## A target bulk modulus among crystals with the zinc-blende structure

Calculations with revPBE in SIESTA are made one candidate at a time, to find which of 9 crystals with the zinc-blende structure has a bulk modulus of 194 GPa, within 7 GPa. For every candidate, the mean nearest-neighbour distance is known from previous calculations:

\begin{tabular}{lr}
\hline
candidate & mean nearest-neighbour distance (Å) \\
\hline
TaC & 2.0981 \\
GaAs & 2.5307 \\
InAs & 2.7152 \\
HgO & 2.3005 \\
ZnSe & 2.5321 \\
ZnO & 2.0121 \\
TiN & 2.0012 \\
SiC & 1.9082 \\
SiGe & 2.4580 \\
\hline
\end{tabular}

Guided by earlier results for crystals with the zinc-blende structure, the search relies on the finding that those with a larger mean nearest-neighbour distance mostly show a lower bulk modulus.

First up is SiGe, with a result of 75 GPa.

Below the target, then. Next in line is TiN, chosen for its smaller mean nearest-neighbour distance of 2.0012 Å, and it gives 190 GPa.

This crystal fits, and the search ends here.